Target: a strain normal to the plane of -0.626 % for Si4Ge (Cm), within 0.060 %. Variable: biaxial strain in the (100) plane. Method: Tersoff in LAMMPS. Runs are available only at -1, -0.5, +0.5 and +1 %.

The search begins at -1 %, with a result of 0.655 %. Current result: too high. Because a crystal that is stretched in a plane usually gets thinner across it, the search moves to +0.5 %. Result: -0.323 %. The last two runs, joined by a straight line, put the target near +0.96 %. The run at +1 %, the closest setting available, gives -0.641 %. The target is -0.626 %, and this result is within tolerance. The search ends after three runs.

The following table lists each of the runs above in the order in which they were carried out.

```
strain (%)  normal strain (%)
-1                      0.655
0.5                    -0.323
1                      -0.641
```